At which strain along [010] under uniaxial stress does the volume per atom of CuAuSn8 (C222) come to 25.440 Å³, within 0.009 Å³? This was determined from PBE calculations performed in VASP. Runs are available at -1.6, -0.8, 0, +0.8 and +1.6 % and at no other settings.

The first run was performed at 0 % and gave 25.508 Å³. The current result was too high, and given that stretching a crystal usually gives it more volume, the appropriate next setting was -1.6 %. This run returned 25.374 Å³.

A linear estimate based on the last two runs places the target near -0.81 %. We therefore calculated at -0.8 %, the closest available setting, and obtained 25.446 Å³. With this value inside the tolerance, the search was concluded.